### Ga5InN6 (Cm): reaching a target effective hole mass by varying the biaxial strain in the (001) plane

Which biaxial strain in the (001) plane gives Ga5InN6 (Cm) an effective hole mass of 0.379 mₑ? A result within 0.005 mₑ counts as a hit. Runs are made with PBE in CP2K. Settings in between cannot be run. The allowed settings are -2, -1, 0, +1 and +2 %.

The first setting tried is 0 %. It yields 0.348 mₑ.

The value is too low. To find the direction, we try −2 %. This gives 0.376 mₑ. The result agrees with 0.379 mₑ within the tolerance. The search ends after two runs.